Matching a desired maximum zone-centre phonon frequency without LO shift across crystals of two elements

The question here is which of 11 crystals of two elements has a maximum zone-centre phonon frequency without LO shift of 128.99 cm⁻¹, within 30.00 cm⁻¹, with the maximum zone-centre phonon frequency without LO shift calculated for one candidate at a time at the CHGNet 0.3.0 level in the chgnet package. The table below gives the mean atomic mass of each candidate, which is known beforehand.

| candidate | structure | mean atomic mass (u) |
|---|---|---|
| TiO2 | rutile | 27 |
| ZnSe | zinc blende | 72 |
| PdBi | NiAs type | 158 |
| LaHg2 | P6/mmm | 180 |
| HfB2 | P6/mmm | 67 |
| NiAs | NiAs type | 67 |
| RhSn | NiAs type | 111 |
| TiZn | CsCl type | 57 |
| CoSi2 | fluorite | 38 |
| LiF | wurtzite | 13 |
| YIn3 | Cu3Au type | 108 |

Earlier results for crystals of two elements point to a common trend: where the mean atomic mass is higher, the maximum zone-centre phonon frequency without LO shift is mostly lower. This relation guided the choice of candidates.

1. LiF is taken as the first candidate and yields 449.07 cm⁻¹.
2. Because the last value is too high, ZnSe is chosen next for its higher mean atomic mass of 72 u, yielding 159.93 cm⁻¹.
3. Too high a result leads next to RhSn, whose mean atomic mass of 111 u is higher, and the calculation gives 137.58 cm⁻¹.

This value matches the target of 128.99 cm⁻¹ within the tolerance, so this crystal is the one sought.